The thickness of a hydrogen-capped film with (111) faces is sought at which the minimum direct gap of C (diamond) comes to 7.456 eV, to within 0.030 eV. Runs use SCC-DFTB+LJ with DFTB+ 25.1. The answer is limited to the computed settings, which are 6.2, 8.2, 10.3 and 12.3 Å.

First run: 12.3 Å, giving 7.171 eV. Because the first run, at the end of the range, gave too low a value, all remaining candidates lie on one side. The next is 10.3 Å, with a result of 7.276 eV. The last step went the right way but not far enough, so 8.2 Å is next. It gives 7.437 eV. With this run the target of 7.456 eV is reached within the tolerance, after three runs in all.

The runs described above appear in the following table in order of execution.

| thickness (Å) | minimum direct gap (eV) |
|---|---|
| 12.3 | 7.171 |
| 10.3 | 7.276 |
| 8.2 | 7.437 |